# WMoSeS3 (P3m1): finding the strain along [0001] under uniaxial stress that gives a chosen band gap

I looked for the strain along [0001] under uniaxial stress at which the band gap of WMoSeS3 (P3m1) hits 0.49 eV (tolerance 0.02 eV), using PBE in GPAW. Geometries come from an earlier relaxation with PBE+D3(BJ). Runs are only available at -3.6, -2.4, -1.2 and 0 %.

The first run, at -1.2 %, gives 0.60 eV.

That is too high, and one run doesn't tell which way to go, so I tried -3.6 %: 0.44 eV.

Drawing a straight line through the last two results gives about -2.9 %. At -2.4 %, the closest setting, the result is 0.52 eV.

-3.6 % and -2.4 % sit next to each other and their results straddle 0.49 eV, but both fall outside the tolerance. The nearer one is -2.4 %, at 0.52 eV. A linear estimate between them gives roughly -2.9 %.